Determination of the share of As replaced by P that sets the mean nearest-neighbour distance of YAs (rock salt)

To find the share of As replaced by P giving YAs (rock salt) a mean nearest-neighbour distance of 2.8054 Å (tolerance 0.0020 Å), a series of PBEsol calculations was run in VASP. Permitted settings for the runs: 0, 33.3, 66.7 and 100 %.

A first calculation at 100 % yields 2.8011 Å.

Because the first run was made at an end setting and gave a value below the target, the search can continue on one side only. The next run uses 66.7 % and gives 2.8060 Å.

This is within the tolerance, and the search ends.

Interpolated between the calculated settings, the point at which the value equals 2.8054 Å lies at about 70.8 %.